**Setting the band gap of GeO (P4/nmm) by varying the number of layers**

The task is to find the number of layers that brings the band gap of GeO (P4/nmm) to 2.07 eV, within 0.06 eV. Each run is a calculation with LDA in PySCF 2.15.1. The structures used here come from an earlier relaxation with r2SCAN+rVV10. The choice of setting is limited. A run can be made at 1, 2, 3 and 5 layers only.

At 2 layers, the starting point, the value is 1.24 eV. The value is below the target. The direction to move is not yet known, so we try 3 layers. The result is 1.04 eV. The direction was wrong. We reverse and try 1 layer, which yields 2.11 eV. The result is close enough to 2.07 eV. The search is complete after three runs.

For reference, the runs are listed below in the order in which they were made.

| layers | band gap (eV) |
|---|---|
| 2 | 1.24 |
| 3 | 1.04 |
| 1 | 2.11 |